Si2GeSn (Pmm2): biaxial strain in the (001) plane required for a given maximum zone-centre phonon frequency without LO shift

The aim was to find the biaxial strain in the (001) plane at which the maximum zone-centre phonon frequency without LO shift of Si2GeSn (Pmm2) reached 421 cm⁻¹, within 2 cm⁻¹. This was determined by calculations with LDA in VASP. The runs were restricted to the following settings: 0, +1.5, +3 and +4.5 %.

The run at 0 % came first and gave 449 cm⁻¹. The value from the first run was too high, and that run had already used a setting at the limit of the range. This left settings on one side only. The run with +3 % gave 421 cm⁻¹. With 421 cm⁻¹ at +3 %, the target of 421 cm⁻¹ was met after two runs.